The aim was to find the strain along [11-20] under uniaxial stress at which the uniaxial stress of ZnS (P6_3mc) reached −3.056 GPa, within 0.300 GPa. Each run was a PBEsol calculation in GPAW 26.7.0. The settings open to the runs were limited to -3, -1.5, +1.5 and +3 %.

The first calculation was done at +1.5 % and gave 1.433 GPa. The last value was too high. The next setting, −3 %, was taken from the side indicated by the fact that more stretching needs more tensile stress, and the run gave −2.969 GPa. That value was close enough to −3.056 GPa, and the search stopped there, having taken two runs.